## Finding the strain along the line at right angles to a shortest lattice vector under uniaxial stress at which TaMoSe4 (single layer) reaches a given maximum zone-centre phonon frequency without LO shift

The task is to find the strain along the line at right angles to a shortest lattice vector under uniaxial stress that brings the maximum zone-centre phonon frequency without LO shift of TaMoSe4 (single layer) to 298.98 cm⁻¹, within 0.80 cm⁻¹. Each run is a calculation with PBE in the unnamed plane-wave code. Only the settings -3, -1.5, 0, +1.5 and +3 % can be computed. Values between them are not available.

The first run, at 0 %, gives 302.70 cm⁻¹. The value is above the target. The direction to move is not yet known, so we try +1.5 %. The result is 298.48 cm⁻¹.

This lies within the tolerance of the target, so the search ends. By interpolation, the setting for exactly 298.98 cm⁻¹ is about +1.32 %.